## A target electronic permittivity among crystals that contain zirconium

Here we have 13 crystals that contain zirconium, and we want the one whose electronic permittivity is 6.11, give or take 0.10. The electronic permittivity of each candidate gets calculated with PBEsol in VASP 6.6.1, one after the other.

From earlier calculations we already know the minimum direct gap of each candidate:

```
candidate	structure	minimum direct gap (eV)
Ba2ZrGeO6	Fm-3m	3.948
ZrRhAs	half-Heusler	1.409
ZrSiO4	Pmmm	1.440
ZrTiGe2O6	P4mm	2.611
ZrSiO4	P-6m2	4.980
Ba2ZrHfO6	Fm-3m	3.281
ZrTiO4	I4_1md	2.511
ZrTiSn2O6	I4mm	2.224
SrZrO3	cubic perovskite	3.562
ZrHfSn2O8	P-4m2	3.274
BaSrZrHfO6	F-43m	3.368
Zr3TiO8	P-43m	3.414
ZrO2	rutile	3.587
```

Earlier results for crystals that contain zirconium show that those with a larger minimum direct gap mostly have a lower electronic permittivity, so we use that to choose.

The first candidate is Zr3TiO8, and it gives 5.86. The result lies below the target. The next candidate therefore has a smaller minimum direct gap, namely BaSrZrHfO6 at 3.368 eV, and gives 4.68. Here the rule of thumb fails, since BaSrZrHfO6 ends up further from the target, so something besides the minimum direct gap plays a part. Since the result is below target, ZrHfSn2O8 is chosen for its smaller minimum direct gap of 3.274 eV. It gives 4.20. So ZrHfSn2O8 is a step the wrong way, which tells us there's more to this than the minimum direct gap. Because the value is below the target, we look for a smaller minimum direct gap and take ZrTiGe2O6 (2.611 eV). Its result is 6.18. This is the crystal that meets 6.11, and we stop.